Which of 10 crystals of space group R-3m that contain gold has a Fermi velocity of 3.158 ×10⁵ m/s, within 0.400 ×10⁵ m/s? We calculate the Fermi velocity for one candidate at a time, with PBEsol in GPAW. The mean nearest-neighbour distance of every candidate is known from earlier calculations. Here they are.

| candidate | mean nearest-neighbour distance (Å) |
|---|---|
| MgAu | 2.789 |
| AuSn | 2.833 |
| CdAu | 2.901 |
| LiAu | 2.721 |
| CuAuTe2 | 2.744 |
| FeAu | 2.733 |
| AgAu | 2.877 |
| ZnAu | 2.729 |
| CuAuO2 | 1.901 |
| NiAu | 2.654 |

Among crystals of space group R-3m that contain gold, a larger mean nearest-neighbour distance mostly goes with a higher Fermi velocity. Earlier results show this. It guides our choice. The first candidate is MgAu. Its Fermi velocity comes out as 10.537 ×10⁵ m/s. This is too high. So we pick a crystal with a smaller mean nearest-neighbour distance: CuAuO2, with 1.901 Å. It gives 3.413 ×10⁵ m/s. It is within the tolerance, so the search ends with this crystal.